At what biaxial strain in the (001) plane is the band gap of Ga2AsP (P-4m2) equal to 1.66 eV, within 0.02 eV? HSE06 calculations in VASP 6.6.1 give the answer. Structures had been relaxed with PBEsol before these calculations. The available settings are -3, -2, -1 and 0 %, and no others can be run.

The first run, at 0 %, gives 1.89 eV.

Starting at the extreme setting left a value that is too high. Every remaining setting lies on one side. The next run uses -2 % and gives 1.67 eV.

This meets the target of 1.66 eV within the tolerance, and the search ends after two runs.